## Looking through crystals of three elements for a target longitudinal speed of sound

The question was which of 11 crystals of three elements comes to a longitudinal speed of sound of 6.993 km/s, within 0.200 km/s. I calculated the longitudinal speed of sound one candidate at a time with PBEsol in VASP.

The following table gives the volume per atom of all the candidates, as found in earlier calculations.

```json
[
  {"candidate": "LaScP2", "structure": "P4/mmm", "volume per atom (Å³)": 22.749},
  {"candidate": "Ga3BN4", "structure": "P-43m", "volume per atom (Å³)": 9.759},
  {"candidate": "BaHI", "structure": "P4/nmm", "volume per atom (Å³)": 27.373},
  {"candidate": "ZnCuS2", "structure": "P-4m2", "volume per atom (Å³)": 18.019},
  {"candidate": "Al2GaAs3", "structure": "I-4m2", "volume per atom (Å³)": 22.865},
  {"candidate": "GeSn2Pb", "structure": "P-4m2", "volume per atom (Å³)": 33.098},
  {"candidate": "YScCu2", "structure": "Heusler", "volume per atom (Å³)": 18.360},
  {"candidate": "Cd6SeS5", "structure": "P3m1", "volume per atom (Å³)": 25.414},
  {"candidate": "Zn4SO3", "structure": "P-43m", "volume per atom (Å³)": 13.436},
  {"candidate": "Mg2TeSe", "structure": "R3m", "volume per atom (Å³)": 29.604},
  {"candidate": "Ga3InN4", "structure": "P-4m2", "volume per atom (Å³)": 12.309}
]
```

For crystals of three elements, earlier results show the volume per atom and longitudinal speed of sound mostly move in opposite directions: where the volume per atom is larger, the longitudinal speed of sound is mostly lower. That guided the choice.

The search began with Cd6SeS5, at 4.077 km/s. The value fell short, so I went on to Ga3InN4, whose volume per atom of 12.309 Å³ is smaller. It came out at 6.715 km/s. The last two results, joined by a straight line, point to a volume per atom of about 10.928 Å³. Among the remaining crystals Ga3BN4 is closest, with 9.759 Å³, and it gave 8.337 km/s. After three runs, the search has come up empty. Going by the results so far and the rule we used to pick candidates, the crystal we want should have a volume per atom between 9.759 Å³ and 12.309 Å³, but none of the untried candidates falls in that range. The closest we got was Ga3InN4's, at 6.715 km/s.